Choosing among crystals of space group P6_222 by mean nearest-neighbour distance

This example searches among 13 crystals of space group P6_222. The goal is a mean nearest-neighbour distance of 2.570 Å, within 0.040 Å. Each run calculates one candidate with SevenNet-l3i5 in SevenNet. The mean atomic mass of each candidate is already known. It is listed below.

```
candidate	mean atomic mass (u)
TaGe2	108.7
MoSi2	50.7
CO2	14.7
CrPb2	155.5
Mg2Ni	35.8
Mg2Pt	81.2
TaSi2	79.0
Mg2Co	35.8
CrSi2	36.1
SiO2	20.0
Mg2Cu	37.4
LaZn2B	70.1
LaPt2B	135.0
```

To choose, we look at earlier results for crystals of space group P6_222. There, a larger mean nearest-neighbour distance mostly goes with a higher mean atomic mass.

The search begins with Mg2Pt, which gives 2.740 Å.

This is too high. So we pick a crystal with a lower mean atomic mass: LaZn2B, with 70.1 u. It gives 2.365 Å.

By a linear estimate, the target needs a mean atomic mass of about 76.2 u. The nearest crystal left is TaSi2, with 79.0 u. Its value is 2.584 Å.

This crystal meets the target of 2.570 Å. We stop after three runs.